### Selection by mean nearest-neighbour distance from crystals that contain copper

Target: mean nearest-neighbour distance of 2.15 Å (tolerance 0.03 Å). Candidates: 13 crystals that contain copper. Method: MACE-MPA-0, MACE, one candidate per run.

Mean atomic mass of the candidates, known in advance:

```
candidate,structure,mean atomic mass (u)
Ta2Al3Cu,R-3m,84.4
MgCu4Sn,F-43m,66.2
Cu2GeSe3,Cc,72.8
NaCu4S2O2,P3m1,41.5
Ti3Al2Cu2,I4mm,46.4
CdCuS2,P3m1,60.0
Cu2Sb,P4/nmm,83.0
MnCu2SnSe4,I-42m,77.1
In3Cu,P4/mmm,102.0
ZnCuO2,Pmmn,40.2
GaCu3,Cu3Au type,65.1
LiCuRhBi,F-43m,95.6
Al3CuP2Se2,P-4m2,45.5
```

The choice of the next candidate follows a trend seen in earlier results for crystals that contain copper: a higher mean atomic mass mostly comes with a larger mean nearest-neighbour distance.

Cu2Sb is calculated first. Result: 2.63 Å. The value is too high. ZnCuO2, whose mean atomic mass is lower at 40.2 u, is calculated next and gives 2.13 Å. This is the crystal being searched for, and the search ends.